Tuning the mean nearest-neighbour distance of Hf2N (rutile) by biaxial strain in the (110) plane

Goal: a mean nearest-neighbour distance of 2.1967 Å (within 0.0020 Å) for Hf2N (rutile), reached by changing the biaxial strain in the (110) plane. Calculations were done with PBEsol in VASP 6.6.1. Runs were only possible at -2.4, -1.2, 0, +1.2 and +2.4 %.

At -2.4 %, the first calculation gave 2.1787 Å. Because stretching a crystal usually moves its atoms apart and the last result was too low, the next setting followed directly: 0 %. Its run gave 2.2101 Å. A straight line through the last two runs reached the target at about -1.0 %. The nearest available setting was -1.2 %, which gave 2.1971 Å. That result met the target of 2.1967 Å, and no further runs were made.

The table below lists every run in the order it was carried out.

```
strain (%),mean nearest-neighbour distance (Å)
-2.4,2.1787
0,2.2101
-1.2,2.1971
```